Control of uniaxial stress in Sr2CaTi3O9 (Cmmm) by strain along [010] under uniaxial stress

Calculations with LDA in VASP 6.6.1 are used to find the strain along [010] under uniaxial stress that brings the uniaxial stress of Sr2CaTi3O9 (Cmmm) to 5.40 GPa within 0.60 GPa. Only the following settings can be evaluated: -2, -1, +1 and +2 %.

The starting point is -1 %. The result there is -2.99 GPa. With the result too low, the next setting is chosen on the side indicated by physics: more stretching needs more tensile stress. The run at +2 % returns 5.72 GPa. The result is close enough to the target, and the search stops after two runs.